Pressure and the minimum direct gap of KNaZn2F6 (Fm-3m)

This entry tracks a search over pressure for KNaZn2F6 (Fm-3m). The target is a minimum direct gap of 3.55 eV within 0.01 eV, and each run uses PBE in GPAW 26.7.0. We can run at 0, 3, 6, 9 and 12 GPa, with nothing in between.

The search starts at 12 GPa, which gives 3.61 eV. With the starting run at the edge of the range and its value too high, all remaining candidates lie on one side. Result for 9 GPa: 3.58 eV. Fitting a straight line to the last pair of runs points to about 6.0 GPa. At 6 GPa, the nearest setting on offer, the result is 3.55 eV. That is within tolerance, so the search stops here.